Memo: strain along [110] under uniaxial stress needed to reach a target volume per atom for SiC (zinc blende)

Target: a volume per atom of 10.65 Å³ for SiC (zinc blende), within 0.01 Å³. The setting varied is strain along [110] under uniaxial stress, and the volume per atom is calculated with r2SCAN using GPAW. Only the following settings can be checked: 0, +1.2, +2.4 and +3.6 %.

At 0 %, the starting point, the result is 10.38 Å³. The value so far is too low. Since stretching a crystal usually gives it more volume, the next run moves to +1.2 %, which gives 10.47 Å³. From the last two points, a linear estimate places the target at about +3.6 %. The run at +3.6 %, the closest setting, returns 10.64 Å³. With 10.64 Å³ at +3.6 %, the target is reached in three runs.